## Finding the strain along [001] under uniaxial stress at which Zr3HfO8 (Pmm2) reaches a target band gap

The goal is a band gap of 6.27 eV for Zr3HfO8 (Pmm2), within 0.01 eV, by adjusting the strain along [001] under uniaxial stress. The runs below were done with HSE06@PBE in GPAW 26.7.0. All structures used here come from an earlier relaxation with r2SCAN. Runs can be set up at 0, +1, +2 and +3 %, but not at any setting other than these.

A first run at +1 % comes out at 6.21 eV.

That is too low, and from one run alone it is not clear which way to go, so a second run is made at +2 %. It gives 6.24 eV.

Fitting a straight line to the last two runs gives roughly +3.0 %. Taking the nearest available setting, +3 %, the result is 6.27 eV.

This result is close enough to 6.27 eV, and the search ends after three runs.